We search 15 crystals of four elements for a minimum direct gap of 2.247 eV, allowing 0.090 eV. The minimum direct gap of each candidate is computed separately with HSE06@PBE in GPAW 26.7.0. The crystal structures had been relaxed with rev-vdW-DF2 before these calculations. The following table gives the known mean atomic mass for all candidates.

| candidate | mean atomic mass (u) |
|---|---|
| Sn4TeSeS2 (Pm) | 93.2 |
| MoSiBr4N2 (Amm2) | 59.0 |
| GaB3PN3 (Pmm2) | 21.9 |
| ZnPbNCl (P3m1) | 80.5 |
| ZnSnSeS (P-6m2) | 73.8 |
| CdPbSeS (P6_3mc) | 107.7 |
| WMoTe3Se (C2/m) | 123.6 |
| YGe2SbTe5 (P3m1) | 110.4 |
| Ga3B3PN5 (P-6m2) | 28.6 |
| ZrPtSe2S2 (P3m1) | 84.7 |
| PdPtSe3S (P2_1) | 95.1 |
| MgGeSn2O4 (Cm) | 49.8 |
| GeSnPI (Pmn2_1) | 87.3 |
| WMo3Te3Se5 (P3m1) | 104.1 |
| AlB4PN4 (Cm) | 15.7 |

The choice is guided by earlier results for crystals of four elements: where the mean atomic mass is higher, the minimum direct gap is mostly smaller. We begin with Ga3B3PN5, which gives 0.529 eV. The value is short of the target, so we pick AlB4PN4, whose mean atomic mass is lower at 15.7 u. The calculation gives 2.253 eV. That meets the target of 2.247 eV within the tolerance. The search ends here, after two runs.